At which share of Si replaced by Pb does the lattice parameter a of Si3Sn (P3m1) reach 4.76 Å, within 0.04 Å? Calculations with LDA in VASP should answer this. Only a fixed set of settings can be run here: 0, 33.3, 66.7 and 100 %.

The search begins at 66.7 %, with a result of 4.49 Å. That is too low. One run alone does not tell which way to go, so the next is at 100 %. It gives 4.75 Å. Good enough. The search is finished.